For Nb3Sn (Pm-3n), the question is which share of Nb replaced by Zr brings the distance to the site's neighbours to 3.1006 Å within 0.0060 Å. Calculations with PET-MAD-S 1.6 in UPET 0.3.1 were used to find out. For this part of the report, the only settings that could be modelled were 0, 4.17, 8.33 and 16.67 %.

Starting at 16.67 % gives a value of 3.1265 Å. The first run used the setting at one end of the available range, and the value it gave was too high. This meant that only the settings on one side of it were left to try, so the next run used 8.33 %, which gave 3.1227 Å. This is closer but still short of the target, so I moved further in the same direction to 4.17 %, which gives 3.1206 Å. The last step went the right way but not far enough, so the next run was further on, at 0 %. It gives 3.0888 Å. The search found no setting within the tolerance. The results for 0 % and 4.17 %, which are neighbours, lie on either side of the target of 3.1006 Å. Of these, 0 % is closer, with 3.0888 Å. By linear interpolation, the target would be reached at about 1.5 %.